Finding the biaxial strain in the (0001) plane that gives AlInP2 (P3m1) the strain normal to the plane we want

We now use Quantum ESPRESSO and PBEsol to find out at what biaxial strain in the (0001) plane the strain normal to the plane of AlInP2 (P3m1) comes to 0.45 %, allowing a tolerance of 0.08 %. We are limited to a fixed set of settings here, namely -1.6, -0.8, +0.8 and +1.6 %, so no other values can be chosen.

Starting at +0.8 %, we obtain −0.42 %.

At the moment the value is too low. It helps to recall that a crystal that is stretched in a plane usually gets thinner across it. Following this, we choose −1.6 %, and the result is 0.87 %.

If we draw a straight line through the last two results, it meets the target at roughly −0.82 %. We therefore run at −0.8 %, the closest available setting, and get 0.43 %.

That falls within the tolerance, and the search is complete.